A target volume per atom of 20.16 Å³, with a tolerance of 0.01 Å³, is set for SrLiGaP2 (I-4m2). The required strain along [110] under uniaxial stress is located by calculations with SevenNet-l3i5 in SevenNet. Runs are possible only at the following settings: -2, -1, 0, +1 and +2 %.

The search is started at +2 %, where 20.31 Å³ is obtained.

The value obtained so far is too high. Since stretching a crystal usually gives it more volume, +1 % was run next, and 20.24 Å³ was obtained.

A straight-line estimate through the last two points gives about -0.1 %. The nearest available setting is 0 %, and it yields 20.17 Å³.

The result is close enough to 20.16 Å³, so the search is ended. In total, three runs were made.